The task is to find out at which thickness of a film with (0001) faces the mean nearest-neighbour distance of SiO2 (P3_121) equals 1.598 Å, within 0.001 Å, using calculations with PBE in SIESTA. We can only run the calculations at the following settings: 5.5, 9.1, 12.7 and 16.4 Å. Values in between are not available.

Our first run is at 9.1 Å. It gives 1.614 Å. That is too high, and one run alone does not tell us which way to go, so we make a second run at 16.4 Å. It gives 1.625 Å. Moving in this direction made things worse, so next we try 5.5 Å, on the other side, and get 1.598 Å. Good, that lies within the tolerance of the target value. The search ends here.